At which biaxial strain in the (111) plane does the volume per atom of InN (zinc blende) reach 16.11 Å³, within 0.03 Å³? I answer this with r2SCAN calculations in VASP. I could only run the calculations at 0, +1, +2 and +3 %.

My first run is at 0 % and yields 15.66 Å³.

So far the result is too low, and stretching a crystal usually gives it more volume. I therefore tried +1 % next and got 15.88 Å³.

A straight line through the last two runs reaches the target at about +2.0 %. The nearest available setting is +2 %, which gives 16.09 Å³.

This falls within the tolerance, so I ended the search.

I collect the runs from this section in the following table, in chronological order.

| strain (%) | volume per atom (Å³) |
|---|---|
| 0 | 15.66 |
| 1 | 15.88 |
| 2 | 16.09 |